On the strain along [100] under uniaxial stress required for a chosen uniaxial stress in NiAuSn (I4/mmm)

For NiAuSn (I4/mmm), the uniaxial stress is to be brought to -0.7 GPa, within 0.2 GPa, by varying the strain along [100] under uniaxial stress. Calculations with PBEsol in the unnamed code supply the values. Results can be obtained at -1.5, -0.75, +0.75 and +1.5 %, but not at intermediate settings.

At +1.5 %, the starting point, the result is 1.5 GPa. It is established that more stretching needs more tensile stress. With the value so far too high, the search continues at +0.75 %. The result is 0.8 GPa. The last two runs, joined by a straight line, meet the target near -0.86 %. Of the available settings, -0.75 % is closest. It gives -0.7 GPa. This meets the tolerance. The search is complete.